# Effect of pressure on the lattice parameter c of FeNiPd2 (P2/m)

The pressure is varied until the calculated lattice parameter c of FeNiPd2 (P2/m) comes within 0.0030 Å of 4.5755 Å. All runs use PET-OMat-S in UPET 0.3.1. Results may be obtained at 0, 4, 8 and 12 GPa, but not at intermediate or other settings.

The search begins at 12 GPa, where the result is 4.5540 Å.

At this stage the result was too low. It is known that pressure usually shortens the lattice parameters. Accordingly, the search moved to 4 GPa, where the calculated value was 4.5934 Å.

The straight line through the two most recent points crosses the target at about 7.6 GPa. A run at 8 GPa, the nearest available setting, gives 4.5741 Å.

This result lies within the tolerance, and the search ended.